The question here is at which biaxial strain in the (0001) plane the density of W4SeS7 (P3m1) comes within 0.010 g/cm³ of 7.807 g/cm³. I answered it with PET-MAD-S 1.6+D3(BJ) calculations in UPET. I can only run the calculation at the following settings: -1, -0.5, 0, +0.5 and +1 %.

The first run, at -0.5 %, gives 7.934 g/cm³. The current value is too high. From physics, stretching a crystal usually lowers its density. The next setting is therefore 0 %, and there the value is 7.867 g/cm³. A straight line through the last two runs reaches the target at about +0.45 %. The nearest setting available is +0.5 %, which gives 7.803 g/cm³. That result lies close enough to the target of 7.807 g/cm³, and the search stops after three runs.